A crystal with a chosen effective hole mass among crystals that contain aluminium

Which of 11 crystals that contain aluminium has an effective hole mass of 0.22 mₑ, within 0.03 mₑ? Each candidate is calculated in turn. The calculations use PBEsol+D3 in SIESTA 5.4.2. All structures had first been relaxed with PBEsol.

For each candidate, the band gap is known from previous calculations. The table collects these values.

| candidate | band gap (eV) |
|---|---|
| AlB2N3 (I-4m2) | 3.02 |
| Al3In3As4P2 (Cm) | 1.04 |
| Al5As3P2 (R3m) | 1.22 |
| Al2GaAsP2 (Cm) | 1.37 |
| Al3In2SbAs4 (R3m) | 0.45 |
| AlGa2N3 (I-4m2) | 2.49 |
| AlIn2N3 (I-4m2) | 0.62 |
| Al3Ga2InP6 (Cm) | 1.38 |
| LaAl2BiO6 (P4_2/mcm) | 2.82 |
| LaAl2BiO6 (P4/nbm) | 2.88 |
| Al5As4P (Cm) | 1.36 |

Earlier results for crystals that contain aluminium show a trend. Those with a larger band gap mostly have a larger effective hole mass. This guides the choice. The rule applies only to crystals that contain aluminium.

Al3In2SbAs4 is calculated first. Its effective hole mass is 0.15 mₑ.

The result is below the target. So a crystal with a larger band gap comes next: AlIn2N3, at 0.62 eV. It yields 0.21 mₑ.

This is the crystal sought. The search is complete.